### Which biaxial strain in the (001) plane brings FeNi3 (Cu3Au type) to the set density

This search looks for the biaxial strain in the (001) plane that brings the density of FeNi3 (Cu3Au type) to 9.40 g/cm³, within 0.02 g/cm³, using EAM in LAMMPS 22 Jul 2025. The settings open to us are limited to -2, -1, 0, +1 and +2 %.

The first run, at +1 %, gives 9.21 g/cm³.

Current result too low, and stretching a crystal usually lowers its density, so the search moves to 0 %. Result: 9.29 g/cm³.

A linear estimate from the last two runs points to about −1.4 %. The closest available setting, −1 %, gives 9.37 g/cm³.

Right direction, but too short a step. Going further, to −2 %, gives 9.46 g/cm³.

Neither −2 % nor −1 % is within the tolerance, although 9.40 g/cm³ falls between their results and no available setting lies between them. Best: −1 %, 9.37 g/cm³. Interpolating linearly gives about −1.3 %.